Screening films with (11-20) faces that contain selenium by minimum direct gap

Among 13 films with (11-20) faces that contain selenium, one with a minimum direct gap of 2.219 eV, within 0.060 eV, was sought. Candidates were calculated one after another with PBE in VASP 6.6.1. The mean nearest-neighbour distance of each candidate was known from earlier calculations and is listed below.

```
candidate            crystal structure                    film  mean nearest-neighbour distance (Å)
Zn3Cd2Te3Se2(11-20)                R3m                   8.7 Å                                2.578
Mg5Se2S3(11-20)                    R3m                   8.2 Å                                2.433
Mg4TeSe3(11-20)                    R3m                   8.7 Å                                2.566
Cd5Se4S(11-20)                     R3m                   4.3 Å                                2.570
Y2SeO2(11-20)                    P-3m1                   3.8 Å                                2.265
CdPbTeSe(11-20)                    R3m                   8.7 Å                                2.703
InCuSeS(11-20)                    P3m1                   4.0 Å                                2.350
MgPbTeSe(11-20)                    R3m                   8.5 Å                                2.710
Pb2SeS(11-20)                     R-3m                   4.3 Å                                2.763
Zn5Se2S3(11-20)                    R3m                   3.9 Å                                2.295
Zn5Te3Se2(11-20)                   R3m                   4.3 Å                                2.501
Be3Se2O(11-20)                       –  11 Å, O at the surface                                1.946
MgZnSeS(11-20)                    P3m1                   8.1 Å                                2.385
```

Among films with (11-20) faces that contain selenium, a larger mean nearest-neighbour distance had mostly gone with a smaller minimum direct gap in earlier results. The search used this as a guide, within films with (11-20) faces that contain selenium only. The search began with Be3Se2O(11-20), which gave 3.162 eV. Too high. A larger mean nearest-neighbour distance was sought, and Zn5Se2S3(11-20), at 2.295 Å, gave 2.775 eV. The result lay above the target. The next candidate, Zn5Te3Se2(11-20), had a larger mean nearest-neighbour distance (2.501 Å) and gave 2.329 eV. A straight line through the two latest results set the target near a mean nearest-neighbour distance of 2.552 Å, so Mg4TeSe3(11-20), at 2.566 Å, was calculated next. It gave 2.322 eV. Above target, so the search moved to a larger mean nearest-neighbour distance: Zn3Cd2Te3Se2(11-20) (2.578 Å) gave 1.476 eV. The result lay below the target. The next candidate, Cd5Se4S(11-20), had a smaller mean nearest-neighbour distance (2.570 Å) and gave 1.924 eV. After six runs, no crystal was found. The results and the search rule placed the mean nearest-neighbour distance of the wanted crystal between 2.566 Å and 2.570 Å, and none of the remaining candidates lay in that interval. The nearest value came from Mg4TeSe3(11-20), with 2.322 eV.